The question is at which biaxial strain in the (010) plane the mean nearest-neighbour distance of ZrTaMn (Imma) comes to 2.5958 Å, within 0.0030 Å. It was answered by calculations with PET-OMAD-S using UPET. Calculations can be performed only at the following settings: -3, -2, -1 and 0 %.

The search was begun at 0 %, where 2.6299 Å was obtained. Because stretching a crystal usually moves its atoms apart, a value that is too high indicates on which side the next setting should lie. Accordingly, −1 % was tried, with a result of 2.6136 Å. A linear estimate from the last two runs places the target near −2.1 %. The run was made at −2 %, the closest setting available, and gave 2.5959 Å. This result is within the tolerance, so the search was concluded.